At which share of Ca replaced by Mg does the mean nearest-neighbour distance of CaO (rock salt) reach 2.362 Å, within 0.010 Å? I answer this with PBE calculations in VASP. In this workflow I am limited to the settings 0, 25, 50, 75 and 100 %.

I start at 75 %, which gives 2.219 Å. That is too low, and one run does not tell me which way to go, so I make a second run at 50 %. It gives 2.294 Å.

Drawing a straight line through the last two points, I expect the target at about 27 %. The run at 25 %, the nearest setting, gives 2.360 Å. The search is complete after three runs, as the result falls within the tolerance.